One at a time, candidates from 9 crystals of three elements are calculated with LDA in GPAW until one shows a band gap of 0.693 eV, within 0.090 eV. Below, each candidate is listed with its mean atomic mass, which is already known.

```
candidate  structure  mean atomic mass (u)
TiNbRu2      Heusler                 85.73
KLaS2           R-3m                 60.53
Ca3Cd2Hg       P-3m1                 90.94
CsNa2P       Heusler                 52.47
Hg4SeS3         P3m1                122.19
NiPtSi2       Pmc2_1                 77.49
Al2HgS4          I-4                 54.68
SrMg2As2       P-3m1                 57.21
AlInAs2        P-4m2                 72.91
```

For crystals of three elements, previous results indicate that the band gap is mostly smaller where the mean atomic mass is higher. The search uses this to select candidates. The calculation for the first candidate, Hg4SeS3, yields 0.000 eV. Too low a result calls for a lower mean atomic mass. The choice falls on Ca3Cd2Hg, whose mean atomic mass is 90.94 u, and it gives 0.000 eV. The result is too low. The next candidate therefore has a lower mean atomic mass: AlInAs2, at 72.91 u, which gives 0.702 eV. This meets the target: AlInAs2 gives 0.702 eV, close enough to 0.693 eV.